# Crystals of three elements screened for a target band gap

There are 11 crystals of three elements to choose from. The aim is a band gap of 4.4 eV, within 0.2 eV. Candidates are calculated one after the other with HISS in the unnamed code. The geometries were not relaxed with the same method. They had been relaxed with HSE06 in advance. We already know the mean atomic mass of all candidates. It is listed below.

```
candidate	mean atomic mass (u)
ZnCd5Se6 (C2)	91.8
SnPb6Se7 (R-3m)	136.8
NiMoO4 (Cmcm)	36.4
ScNbO4 (I4_1/a)	33.6
SnPb6S7 (R-3m)	113.3
SnPb6Te7 (R-3m)	161.1
CuScO2 (R-3m)	35.1
Ag2SeO4 (Fddd)	51.2
Ga2GeTe (I-42d)	84.9
ZnMoO4 (P2/c)	37.6
MnWO4 (P2/c)	50.5
```

Earlier results suggest a rule that holds for crystals of three elements. Where the mean atomic mass is higher, the band gap is mostly smaller. We follow this rule in choosing candidates. The first candidate is MnWO4. Its band gap comes out as 3.8 eV. This is too low. The next candidate should have a lower mean atomic mass. We take NiMoO4, with a mean atomic mass of 36.4 u. It gives 5.2 eV. This is too high. The next candidate should have a higher mean atomic mass. We take ZnMoO4, with a mean atomic mass of 37.6 u. It gives 4.4 eV. The search is complete after three runs. This is the crystal sought.